## Setting the volume per atom of GeSn3O4 (Cm) by varying the pressure

At which pressure does the volume per atom of GeSn3O4 (Cm) come to 16.73 Å³, within 0.07 Å³? This question is answered here with rVV10 calculations in the unnamed code. Only the settings 0, 1, 2 and 3 GPa were available for the runs.

A first run was made at 0 GPa and gave 17.86 Å³. Physics gives a clear hint here: pressure lowers the volume per atom. With the value too high, the next setting to try was 1 GPa, and it produced 17.24 Å³. Drawing a straight line through the last two results, the target would be reached at about 1.8 GPa. The closest setting available is 2 GPa, and it gives 16.73 Å³. This is close enough to the target of 16.73 Å³, so the search ended after three runs.